Using PET-OMAD-S in UPET 0.3.1, we searched for the biaxial strain in the (110) plane giving a density of 5.88 g/cm³ for BaTiO3 (P4mm), to within 0.02 g/cm³. The available runs covered -2.4, -1.2, 0, +1.2 and +2.4 % and no other settings.

At 0 %, the first result was 6.08 g/cm³. +1.2 % came next and gave 5.97 g/cm³. It was chosen because the value had been too high and stretching a crystal usually lowers its density. A straight line through the last two runs reached the target at about +2.2 %. The nearest available setting was +2.4 %, which gave 5.87 g/cm³. This was within the tolerance, and the search ended after three runs.